### Locating the pressure at which Sc3Si2N3O4 (I-4m2) reaches a target minimum direct gap

This section describes a search: at which pressure does the minimum direct gap of Sc3Si2N3O4 (I-4m2) come to 2.237 eV, within 0.004 eV? The calculations were done with LDA, using VASP. We took the structures as relaxed with r2SCAN and did not relax them again. For this question the available settings are 0, 2.5, 5, 7.5 and 10 GPa. Intermediate values cannot be run.

A first run at 0 GPa yields 2.159 eV.
Because the first run already sat at the end of the range and came out too low, every remaining setting lies on one side of it. We therefore continued with 2.5 GPa and obtained 2.180 eV.
From the last two runs, a linear estimate gives about 9.3 GPa. At 10 GPa, the nearest available setting, the result is 2.239 eV.
This is within the tolerance, so the search ends here.

The table below lists all of the runs described above, in the order in which they were made.

| pressure (GPa) | minimum direct gap (eV) |
|---|---|
| 0 | 2.159 |
| 2.5 | 2.180 |
| 10 | 2.239 |